Among 11 crystals of space group R3m that contain arsenic, the workflow seeks one with a minimum direct gap within 0.1 eV of 0.6 eV, calculating the minimum direct gap with mBJ in VASP for one candidate at a time. All calculations use structures relaxed earlier with PBEsol. The mean atomic mass is available for all candidates beforehand:

| candidate | mean atomic mass (u) |
|---|---|
| AlGaIn2As4 | 78.25 |
| Al8Sb3AsP4 | 48.75 |
| Al5As3P2 | 42.16 |
| AlGa3AsP3 | 50.50 |
| AlBAsN | 31.68 |
| Al4SbAs3 | 56.81 |
| B2SbAs | 54.58 |
| AlInAs2 | 72.91 |
| CuAsS2 | 50.65 |
| GaInAs2 | 83.60 |
| Al5As2P3 | 37.77 |

Among crystals of space group R3m that contain arsenic, earlier results show that a higher mean atomic mass mostly goes with a smaller minimum direct gap. This guides the choice of candidates. Run 1: AlGa3AsP3, giving 2.3 eV. The result lies above the target, so the search moves to a higher mean atomic mass. GaInAs2, at 83.60 u, gives 0.6 eV. The crystal therefore meets the target 0.6 eV, which completes the search.